For 11 crystals of space group C2/m that contain nitrogen, the density is not yet known. The crystal that reaches 7.790 g/cm³, within 0.300 g/cm³, is located by calculating the candidates successively with r2SCAN in GPAW. As a guide, the table below gives the mean atomic mass, which is known for every candidate:

| candidate | mean atomic mass (u) |
|---|---|
| TaNbN2 | 75.47 |
| Nb2CN | 52.96 |
| Y3InN4 | 54.70 |
| YScN2 | 40.47 |
| HfTiN2 | 63.59 |
| Hf2Ti2VN5 | 57.37 |
| Sc2Al2InN5 | 32.87 |
| Sc3In2N5 | 43.45 |
| Hf3N4 | 84.50 |
| Hf6CN5 | 96.08 |
| Zr3HfN4 | 63.52 |

Earlier results for crystals of space group C2/m that contain nitrogen show that those with a higher mean atomic mass mostly have a higher density. This guides the choice of candidates.

Starting with HfTiN2, one obtains a density of 9.858 g/cm³. Since the value is too high, Nb2CN is calculated next, its mean atomic mass (52.96 u) being lower. The result is 7.971 g/cm³. Its value lies within the tolerance, and this crystal is accordingly the one that was sought. The search required two runs.